Identification of a crystal with a specified minimum direct gap among crystals that contain silicon

A minimum direct gap of 5.8 eV, within 0.1 eV, is the target of this search among 10 crystals that contain silicon. For each candidate, the minimum direct gap is obtained from a separate rSCAN calculation in VASP. Below, each candidate is listed with its mean nearest-neighbour distance from earlier calculations.

```
candidate	mean nearest-neighbour distance (Å)
SiPbO4 (I-4)	1.704
SiSn (wurtzite)	2.605
Hf3Si5C8 (P-4)	1.949
TiSiC2 (P-4m2)	1.939
SiGeO4 (Cmmm)	1.802
SiO2 (fluorite)	1.960
Si3Ge2SnN8 (C2)	1.767
HfSi2O6 (C222)	1.647
HfNiSi (half-Heusler)	2.485
Si4Ge5Sn (I-4)	2.427
```

Earlier results for crystals that contain silicon show that those with a larger mean nearest-neighbour distance mostly have a smaller minimum direct gap. This is used to guide the choice of candidates.

The calculation of Si3Ge2SnN8 is carried out first and gives 3.0 eV.

The last result falls short of the target. A candidate with a smaller mean nearest-neighbour distance is therefore calculated: HfSi2O6 (1.647 Å), which yields 5.8 eV.

The target is thereby met within the tolerance, and this crystal is taken as the one looked for.